At what biaxial strain in the (10-10) plane does the volume per atom of SiO2 (P6_222) come to 13.979 Å³, to within 0.020 Å³? I looked for it with PBEsol, run in ABINIT 10.8.3. I can only run it at -1, 0, +1 and +2 %.

At 0 %, the first result is 13.717 Å³. Right now the value is too low. Since stretching a crystal usually gives it more volume, I moved to +2 %. The value there is 13.978 Å³. That is within the tolerance, so the search stops here.